Finding which of the 12 crystals of space group P-43m that contain sulfur has a maximum zone-centre phonon frequency without LO shift of 405.13 cm⁻¹, within 10.00 cm⁻¹, meant calculating the candidates one after the other, which I did with PET-OMat-S in UPET.

The table below lists the volume per atom of each candidate, taken from earlier calculations.

```
candidate  volume per atom (Å³)
Li3NbS4                   28.20
Mg3Ag2S4                  22.71
BeBi3PS4                  24.88
Be4Se3S                   16.61
Hg4Se3S                   29.84
ZnCd3S4                   24.54
TaCu3S4                   21.14
Sc3BePS4                  19.89
Na3CaYS4                  27.53
Zn3BeS4                   18.64
Zn4Se3S                   22.74
Mg4Se3S                   25.95
```

Among crystals of space group P-43m that contain sulfur, a larger volume per atom has mostly gone with a lower maximum zone-centre phonon frequency without LO shift in earlier results, which helped decide which candidate to try.

I started with Mg4Se3S, whose maximum zone-centre phonon frequency without LO shift came out at 311.22 cm⁻¹. The value fell short, so I went on to Zn4Se3S, whose volume per atom of 22.74 Å³ is smaller. It came out at 267.76 cm⁻¹. Zn4Se3S did not behave as the rule of thumb suggested and moved the result away from the target. Evidently the volume per atom is not the whole story, and I kept going. Since the result was below the target, I moved to Sc3BePS4, with a smaller volume per atom of 19.89 Å³, and got 635.61 cm⁻¹. A linear estimate from the last two results gives a volume per atom of roughly 21.68 Å³, so I took TaCu3S4, the nearest of those left at 21.14 Å³, and got 411.50 cm⁻¹. That matches 405.13 cm⁻¹, so this crystal is the one the search was after.